Matching a target Debye temperature within a set of crystals that contain iron

Among 11 crystals that contain iron, one with a Debye temperature of 554.4 K ± 5.0 K is sought. Each candidate is calculated in turn, using PET-OMat-S in UPET 0.3.1.

Previously calculated volumes per atom of the candidates are as follows.

```
candidate        structure  volume per atom (Å³)
LiHf2FeO6               R3                  11.6
Fe3Co2                Fmmm                  11.4
Fe3Ni4Pd2Pt3          Pmm2                  13.1
FeCo3Ni                R3m                  11.0
FeCoPd2               Pmmm                  13.6
Fe2NiPt               C2/m                  12.7
FePt3           Cu3Au type                  14.9
FeNiPd2               P2/m                  13.0
Fe2CoNi2Pd3           Amm2                  12.9
Al2FeBiO6               R3                  10.6
NbFeSb        half-Heusler                  17.7
```

Among crystals that contain iron, a larger volume per atom mostly goes with a lower Debye temperature, according to earlier results. The search uses this.

The search begins with FeCo3Ni, which gives 442.0 K. That is too low. Next comes a crystal with a smaller volume per atom: Al2FeBiO6, at 10.6 Å³. It gives 551.1 K. With a target of 554.4 K, this crystal meets the criterion, and no further crystals are needed.